Calculations with r2SCAN, run in GPAW 26.7.0, are used here to find which of 9 crystals of space group I4_1md has a band gap of 3.04 eV, within a tolerance of 0.10 eV, testing one candidate at a time.

The mean atomic mass of every candidate is already known and is listed in the table below.

| candidate | mean atomic mass (u) |
|---|---|
| TaN | 97 |
| HfSnO4 | 60 |
| WAs | 129 |
| MoPbO4 | 61 |
| NbAs | 84 |
| HfTiO4 | 48 |
| Al2TeS2 | 49 |
| TaAlO4 | 45 |
| SiGeO4 | 27 |

Earlier results for crystals of space group I4_1md show that those with a higher mean atomic mass mostly have a smaller band gap. This trend guides the choice among the candidates.

The calculation for SiGeO4, the first candidate, gives 3.90 eV. To bring the value down toward the target, we take TaAlO4, with a higher mean atomic mass of 45 u. Its result is 3.22 eV. Joining the last two results with a straight line points to a mean atomic mass near 50 u. The closest remaining candidate is Al2TeS2, at 49 u, which yields 3.12 eV. This result is within the tolerance, and so this crystal is the answer to the search.